For Co3Pd (R-3m), we seek the biaxial strain in the (0001) plane giving a density of 9.74 g/cm³, with a tolerance of 0.02 g/cm³, from PBE calculations carried out in Quantum ESPRESSO 7.5. Calculations are available only at -2.25, -1.5, -0.75 and 0 %.

We begin at 0 %, which gives 9.60 g/cm³.
The value so far is too low. Since stretching a crystal usually lowers its density, the next run used -1.5 %, which gave 9.80 g/cm³.
Drawing a straight line through the last two results gives about -1.05 % for the target. At -0.75 %, the nearest setting available, the result is 9.70 g/cm³.
Although 9.74 g/cm³ falls between the results for the adjacent settings -1.5 % and -0.75 %, neither lies within the tolerance. The closest result is 9.70 g/cm³, from -0.75 %. A linear estimate between the two places the target at about -1.05 %.